Target: a lattice parameter c of 7.1334 Å for NaAlSi (P4/nmm), with a tolerance of 0.0200 Å. We vary the pressure and calculate each case with PET-OMAD-S in UPET. The available runs are at 0, 2, 4 and 6 GPa only.

Starting from 0 GPa, we obtain 7.3095 Å.

We are too high at the moment. We know that pressure usually shortens the lattice parameters. That points to 2 GPa, which gives 7.1444 Å. This is close enough to 7.1334 Å, within the tolerance. The search ends after two runs.